The question addressed here is at which biaxial strain in the (001) plane the band gap of AlAs (zinc blende) comes to 1.92 eV within 0.02 eV. Calculations with G0W0@PBE in ABINIT provide the answer. All structures had been relaxed with PBEsol prior to the calculations reported here. Runs can be carried out at 0, +0.75, +1.5 and +2.25 %, and at no other setting.

Starting at 0 %, the calculation returns 2.07 eV. The value from the first run, made at the end of the available range, is too high. The search accordingly moves to the settings that remain on one side, beginning with +0.75 %, which gives 1.97 eV.

Because the previous step fell short, the setting is advanced to +1.5 %. The result is 1.88 eV. Between the neighbouring settings +0.75 % and +1.5 % the result passes the target of 1.92 eV, yet neither value is within the tolerance. The best available approximation is +1.5 %, which gives 1.88 eV. Linear interpolation places the target at roughly +1.17 %.